To determine the strain along [010] under uniaxial stress that gives TaNbO5 (Pmc2_1) a volume per atom of 17.615 Å³ (within 0.010 Å³), I performed calculations with PET-OMAD-S in UPET. Calculations are available only at the following settings: -1.5, -0.75, 0, +0.75 and +1.5 %.

At 0 %, the starting point, the result is 17.569 Å³. It is known that stretching a crystal usually gives it more volume. With the current value too low, this points me towards +1.5 %, where the result is 17.711 Å³.

On a linear estimate from the last two runs, the target lies at about +0.49 %. The next run was therefore at +0.75 %, which is as close as the settings allow, and it gives 17.613 Å³. This lies within the tolerance of the target, so I end the search here, after three runs.